A crystal with a maximum zone-centre phonon frequency without LO shift of 196.0 cm⁻¹, within a tolerance of 20.0 cm⁻¹, is sought among 9 crystals that contain aluminium. Calculations are performed one crystal at a time, with MACE-MPA-0 in MACE. The candidates and their previously known mean atomic masses are as follows.

\begin{tabular}{lrr}
\hline
candidate & structure & mean atomic mass (u) \\
\hline
Al2In5Sb7 & R3m & 106 \\
AlGaBN3 & C222\_1 & 25 \\
YAlCo3Si & P6\_3/mmc & 53 \\
Al2CoCu & P3m1 & 44 \\
Mg3AlGaO6 & R3m & 24 \\
AlGaBi2 & Pmc2\_1 & 129 \\
AlInC & half-Heusler & 51 \\
TiAl4Co2Mo & Pmm2 & 46 \\
AlGaCO & R3m & 31 \\
\hline
\end{tabular}

For crystals that contain aluminium, earlier results indicate that the maximum zone-centre phonon frequency without LO shift is mostly lower where the mean atomic mass is higher. The candidates are chosen on this basis.

Starting with TiAl4Co2Mo, a value of 360.5 cm⁻¹ was obtained. Since the value was above the target, AlInC was tried next, with a higher mean atomic mass of 51 u. The result was 209.9 cm⁻¹. The result lies within the tolerance, and the crystal is taken as the one that was looked for.